Among 13 crystals with the Heusler structure, a crystal is sought whose density of states near the Fermi level is 0.122 states/eV per atom, within 0.030 states/eV per atom. Each candidate is calculated in turn with PW91, using VASP.

The table below lists the volume per atom for each candidate, taken from earlier calculations.

| candidate | volume per atom (Å³) |
|---|---|
| AlCu2Ru | 13.1 |
| VMn2Si | 11.4 |
| VFe2Si | 11.1 |
| VCo2Sn | 13.6 |
| LiMg2Ag | 18.6 |
| AlCu2Pt | 13.6 |
| ZrAlCu2 | 15.3 |
| LiGa2Ru | 14.0 |
| LiGa2Pt | 14.8 |
| LiGa2Ir | 14.2 |
| VCo2Si | 11.4 |
| KTl2Bi | 34.0 |
| LiGa2Rh | 14.1 |

Earlier results for crystals with the Heusler structure show that those with a larger volume per atom mostly have a lower density of states near the Fermi level. This guides the choice of candidates. Starting with AlCu2Ru, the result is 0.625 states/eV per atom. The result exceeds the target, so the search turns to a larger volume per atom. With LiMg2Ag, whose volume per atom is 18.6 Å³, the value is 0.344 states/eV per atom. This is too high, so a crystal with a larger volume per atom is taken next: KTl2Bi, whose volume per atom is 34.0 Å³. It gives 0.133 states/eV per atom. The crystal therefore meets the requirement, and the search stops after three runs.